We have 12 crystals that contain yttrium. We look for one with an effective electron mass of 0.489 mₑ, within 0.030 mₑ. Each candidate is calculated separately with LDA, using VASP. Structure relaxation was done earlier, with PBEsol.

Start with what is known. Earlier calculations give the following band gaps for the candidates.

```
candidate	structure	band gap (eV)
YSc2In2N5	P1	1.35
LaYSi2O7	C2	4.64
Y2GeS4	I-4m2	0.98
YScIn2N4	P2/m	1.77
YSc2In2N5	P-1	1.36
Y4SO5	P2_12_12	2.89
YTaO4	Pmn2_1	4.33
La2YScO6	Amm2	3.23
YAlIn2O6	R3	2.53
LaYTa2O8	P2	3.84
YAl2Cu3O6	C2/m	2.09
LuYSi2O7	C2	4.68
```

What do earlier results tell us? For crystals that contain yttrium, the effective electron mass is mostly larger when the band gap is larger. We pick candidates with this in mind.

The search begins with Y2GeS4, which gives 0.382 mₑ. The result lies below the target. So we turn to YSc2In2N5 (P1), which has a larger band gap of 1.35 eV. Its value is 0.475 mₑ. This matches the target of 0.489 mₑ, so this crystal is the answer.